MgZn2O3 (P6_3mc): minimum direct gap controlled by pressure

Which pressure gives MgZn2O3 (P6_3mc) a minimum direct gap of 2.04 eV, to within 0.01 eV? r2SCAN runs in GPAW 26.7.0 settle this. Only the settings 0, 3, 6 and 12 GPa are available for runs.

Starting at 0 GPa, the result is 1.89 eV. With the first run at the edge of the range already too low, the remaining candidates all lie on one side. The next is 6 GPa, with 1.97 eV.

Drawing a straight line through the last two results puts the target near 11.2 GPa. The run at 12 GPa, the nearest setting, gives 2.04 eV. This matches the target of 2.04 eV within the tolerance, so the search ends after three runs.